Which of 13 crystals of space group Imma has a shear modulus of 80.25 GPa, within 3.00 GPa? The shear modulus is calculated for one candidate at a time with MACE-MPA-0 in MACE 0.3.16.

For each candidate, the volume per atom is already known from earlier calculations. The values follow.

```
candidate  volume per atom (Å³)
FeCoSi4                  13.002
YCoCu                    15.867
LaMnFe                   17.806
W2Si3Ge                  13.929
ThBi                     30.253
Y2TaBiO7                 14.241
CaMnSnO4                 14.325
Y2BiSbO7                 14.202
TiCrAgS4                 19.638
CsAlSO                   24.369
AlCuW                    13.572
MgGaInO4                 11.966
MnFe2Co                  11.630
```

The candidates are crystals of space group Imma. In earlier results for such crystals, a larger volume per atom mostly went with a lower shear modulus. This rule guides the search.

LaMnFe goes first and gives 17.21 GPa. The result lies below the target. Next is MgGaInO4, with a smaller volume per atom of 11.966 Å³. It gives 65.42 GPa. That is too low. The next candidate has a smaller volume per atom. It is MnFe2Co, at 11.630 Å³, and it gives 81.88 GPa. This is the crystal that was sought. The search ends.